# Which of the films with (11-20) faces has the wanted surface energy

Question: which of 12 films with (11-20) faces has a surface energy of 0.324 J/m², within 0.080 J/m²? Method: PBEsol in Quantum ESPRESSO, one candidate per run. Earlier calculations give the mean nearest-neighbour distance of each candidate. They are listed below.

```
candidate         crystal structure    film  mean nearest-neighbour distance (Å)
LiNbO3(11-20)                   R3c   7.7 Å                                 1.88
Zn3BeSeS3(11-20)                R3m   5.6 Å                                 2.20
TaCu(11-20)                    R-3m   6.9 Å                                 2.58
Co2PBr(11-20)                 P-6m2   6.4 Å                                 2.19
Hg(11-20)                       hcp  21.1 Å                                 3.13
Sc4CdPb(11-20)                P-6m2   7.5 Å                                 2.95
LiCoO2(11-20)                  R-3m   4.2 Å                                 1.87
BiP(11-20)                      R3m  10.2 Å                                 2.64
Mg2AsI(11-20)                  P3m1   6.2 Å                                 2.63
ZnCd3Se4(11-20)                P3m1   6.3 Å                                 2.52
CdS(11-20)                NiAs type  11.5 Å                                 2.61
ScNbC2(11-20)                  R-3m   9.5 Å                                 2.12
```

Among films with (11-20) faces, those with a larger mean nearest-neighbour distance mostly have a lower surface energy. The search uses this as a guide. LiCoO2(11-20) is calculated first. It gives 2.321 J/m². Above the target. The search turns to BiP(11-20), whose mean nearest-neighbour distance is 2.64 Å, a larger value. Its result is 0.577 J/m². The result is above the target. The next candidate should have a larger mean nearest-neighbour distance. Sc4CdPb(11-20), at 2.95 Å, gives 1.179 J/m². Sc4CdPb(11-20) did not behave as the rule of thumb expects. Its result went further from the target. So the mean nearest-neighbour distance alone does not decide. To bring the result down, we take a crystal with a larger mean nearest-neighbour distance, namely Hg(11-20) at 3.13 Å. Its result is 0.274 J/m². That is close enough to 0.324 J/m². This crystal is the one looked for.